# The pressure at which ScAuGe (P6_3mc) reaches the wanted lattice parameter c

Our aim was to tune the pressure until the lattice parameter c of ScAuGe (P6_3mc) came within 0.0100 Å of 6.6489 Å. All runs were done in GPAW 26.7.0 with PBEsol. Only the settings 0, 2.5, 5 and 10 GPa were possible for the runs.

The run at 0 GPa comes out at 6.7918 Å.

Our current value is too high. From physics we expect that pressure usually shortens the lattice parameters. Following that, we chose 5 GPa, and it gave 6.6534 Å.

That is within the tolerance, so the search stops here.